## Finding the biaxial strain in the (001) plane at which TiSnPb2O6 (Pmm2) attains a chosen in-plane stress

This section concerns the biaxial strain in the (001) plane needed for the in-plane stress of TiSnPb2O6 (Pmm2) to reach 0.975 GPa, within a tolerance of 0.200 GPa. I ran PBE calculations in VASP 6.6.1 at successive settings. Calculations can be carried out only at the following settings: -1.6, -0.8, +0.8 and +1.6 %.

The initial calculation at +1.6 % resulted in 1.680 GPa. Given that more stretching needs more tensile stress, and that the value so far was too high, the appropriate next setting was -0.8 %. At this setting I found -1.301 GPa.

The last two runs, joined by a straight line, point to about +1.03 %. At +0.8 %, the closest available setting, I obtained 1.093 GPa. The result agrees with the target within the tolerance, and the search was complete after three runs.